Using PBE+D3(BJ) in GPAW, runs on NbSe2 (P6_3/mmc) are made at several values of pressure until the lattice parameter c comes to 12.008 Å, within 0.020 Å. No settings other than 0, 1, 2 and 3 GPa could be computed in this series.

The initial run at 0 GPa returned 12.140 Å.
Since the value so far is too high and pressure usually shortens the lattice parameters, the search continued with 2 GPa. This run gave 11.918 Å.
A linear estimate from the last two results places the target near 1.2 GPa. The run at 1 GPa, the closest setting available, gave 12.017 Å.
The target is thus met within the tolerance, and the search concludes.